Using HSE06 in the unnamed plane-wave code, we look for the strain along [001] under uniaxial stress at which MnIr (P4/mmm) has a density of 14.16 g/cm³, give or take 0.01 g/cm³. We can only run the calculation at 0, +0.75, +1.5 and +2.25 %.

The first run, at 0 %, gives 14.19 g/cm³. The value so far is too high. Since stretching a crystal usually lowers its density, the next setting to try is +0.75 %, which gave 14.16 g/cm³. That is within the tolerance, so the search stops here.